InAlN2 (P3m1): setting the phonon-limited electron mobility at 300 K normal to the strained plane by biaxial strain in the (10-10) plane

Goal: find the biaxial strain in the (10-10) plane at which the phonon-limited electron mobility at 300 K normal to the strained plane of InAlN2 (P3m1) reaches 756 cm²/(V s), within 6 cm²/(V s). Calculations with PBEsol in Quantum ESPRESSO are used to answer this. For the mobility, the bands were fitted to HSE06 in VASP, and the electron–phonon couplings come from a GGA in Quantum ESPRESSO. Available settings for the runs: -3.6, -2.4, -1.2 and 0 %, and no others.

Run 1, at 0 %, comes out at 874 cm²/(V s).

With the starting run at the edge of the range and its value too high, all remaining candidates lie on one side. Result for −1.2 %: 834 cm²/(V s).

Fitting a straight line to the last pair of runs points to about −3.5 %. At −3.6 %, the nearest setting on offer, the result is 760 cm²/(V s).

That is within tolerance, so the search stops here.